The goal is a formation energy of 0.092 eV/atom for Si3Ge5Sn2 (C2), within 0.007 eV/atom. We vary the share of Si replaced by Pb and calculate each setting with PBEsol in the unnamed code. The workflow accepts only 0, 33.3, 66.7 and 100 % as settings, so the answer has to come from this list.

Starting at 100 %, we obtain 0.185 eV/atom. Our first run sits at an extreme setting, and its value comes out too high. Only settings on one side remain, so we try 66.7 % next, which gives 0.144 eV/atom. A straight line through the last two runs reaches the target at about 24 %. The nearest available setting is 33.3 %, which gives 0.095 eV/atom. This meets the target of 0.092 eV/atom within the tolerance, which ends the search after three runs.